Strain along [0001] under uniaxial stress needed for a given mean nearest-neighbour distance in Ge3Sn (P3m1)

For Ge3Sn (P3m1), the aim is to locate the strain along [0001] under uniaxial stress at which the mean nearest-neighbour distance equals 2.538 Å within 0.001 Å. The runs below were done with MACE-MPA-0 in MACE. For this question the available runs cover -0.5, 0, +0.5 and +1 % only.

Starting at 0 %, the calculation gives 2.542 Å.

Given that stretching a crystal usually moves its atoms apart, a result that is too high calls for a move toward -0.5 %. The run there gives 2.537 Å.

This meets the target of 2.538 Å within the tolerance, and the search is complete.

Exactly 2.538 Å would correspond, by interpolation between the runs, to about -0.400 %.